The task is to find, among 10 crystals that contain antimony, a crystal whose formation energy is -0.273 eV/atom within 0.009 eV/atom. Each candidate is computed in turn with MACE-MPA-0+D3(BJ) in MACE. For each candidate, the volume per atom from earlier calculations is listed here.

| candidate | volume per atom (Å³) |
|---|---|
| Ga3Sb2As (Cmc2_1) | 26.7 |
| In2SbAs (R3m) | 31.7 |
| AlGa2In3Sb6 (Cm) | 31.7 |
| Al3In3Sb4As2 (Cm) | 29.4 |
| AlIn3Sb4 (P3m1) | 33.2 |
| Ga2In2Sb3As (Pm) | 30.2 |
| Al2GaSbAs2 (Cm) | 24.6 |
| Na2BiSbO6 (R3) | 13.6 |
| In4SbAsP2 (P-42m) | 28.6 |
| Ga4SbAsP2 (P-42m) | 22.8 |

To guide the choice, we use a trend from earlier results for crystals that contain antimony: those with a larger volume per atom mostly have a higher formation energy. We begin with Ga3Sb2As and obtain -0.163 eV/atom. Too high, then. Next is Al2GaSbAs2, whose volume per atom of 24.6 Å³ is smaller, and it yields -0.270 eV/atom. That result matches the target of -0.273 eV/atom, and the search stops after two runs.